We want to know at what biaxial strain in the (0001) plane the volume per atom of WMoSe4 (P-6m2) comes to 19.38 Å³, give or take 0.03 Å³. To find out, we run PET-OMAD-S+D3(BJ) in UPET 0.3.1. Calculations are limited to this set: 0, +0.75, +1.5 and +2.25 %.

The first setting is 0 %, which gives 18.75 Å³. A value that is too low has to be corrected, and because stretching a crystal usually gives it more volume, the correction means going to +0.75 %. That run gives 18.96 Å³. From the last two runs, a linear estimate puts the target at roughly +2.25 %. We run at +2.25 %, as close as we can get, and obtain 19.38 Å³. We stop at +2.25 %, where the value of 19.38 Å³ meets the target. In total we made three runs.